The question is at which biaxial strain in its plane the band gap of BiSb3Se6 (single layer) reaches 0.49 eV, within 0.01 eV. We answer it with revPBE calculations in GPAW. The structures used here were first relaxed with PBEsol. The tabulated values were then calculated on those fixed structures. Keep in mind that the calculations are available at 0, +0.75, +1.5 and +2.25 % and at no other settings.

Run 1 is at 0 % and yields 0.63 eV. Starting from an extreme setting, the first result was too high. Settings on that side are exhausted by definition, so we move inward to +0.75 %. The result there is 0.55 eV.

From a linear estimate through the last two points, the target should be reached at roughly +1.31 %. Running at the nearest setting, +1.5 %, gives 0.49 eV. This falls inside the tolerance, so no further runs are needed. In total the search took three runs.